Using PBEsol in VASP 6.6.1, we calculate the Drude plasma energy of MgAg (CsCl type) at several settings of the pressure, looking for the one that gives 8.76 eV within 0.02 eV. Runs are available at 0, 4, 8 and 12 GPa and at no other settings.

Our starting point is 12 GPa, which gives 8.89 eV. The value from the first run, made at the end of the range, is too high. The remaining settings all lie on one side, so 8 GPa comes next. It yields 8.76 eV. This is within the tolerance of the target, so the search ends here after two runs.